Calculations with PBEsol in VASP are used to identify which of 8 crystals of space group P4_12_12 has an elastic constant C44 of 194 GPa, to within 2 GPa. They are done one candidate at a time. The table below lists the mean nearest-neighbour distance of every candidate, taken from earlier calculations.

```
candidate  mean nearest-neighbour distance (Å)
LiAlO2                                   1.807
CO2                                      1.374
LiScO2                                   1.959
SiS2                                     2.122
GeO2                                     1.753
SiO2                                     1.620
LiInO2                                   1.968
SiSe2                                    2.276
```

In earlier results for crystals of space group P4_12_12, the mean nearest-neighbour distance and the elastic constant C44 mostly move in opposite directions: a larger mean nearest-neighbour distance goes with a lower elastic constant C44. This is used to select the next candidate.

We begin with SiS2, which gives 34 GPa. Since the value lies below the target, CO2 follows, with its smaller mean nearest-neighbour distance of 1.374 Å. It yields 194 GPa. The result falls within the tolerance, and the search among the crystals stops here after two runs.